Determination of the biaxial strain in the (100) plane at which W2SeS3 (Cm) attains a target mean nearest-neighbour distance

Target: a mean nearest-neighbour distance of 2.440 Å (tolerance 0.001 Å) for W2SeS3 (Cm), adjusted through the biaxial strain in the (100) plane. Method: PBE+D3(BJ), GPAW 26.7.0. Calculations are available only at -2, -1, 0, +1 and +2 %.

Starting at 0 %, the calculation gives 2.427 Å. Because stretching a crystal usually moves its atoms apart and the present value is too low, setting +1 % was taken next. It gave 2.433 Å. From a straight line through the previous two runs, the target is expected at about +2.2 %. The next run was therefore made at +2 % and gives 2.440 Å. With 2.440 Å at +2 %, the target of 2.440 Å is reached. The search took three runs.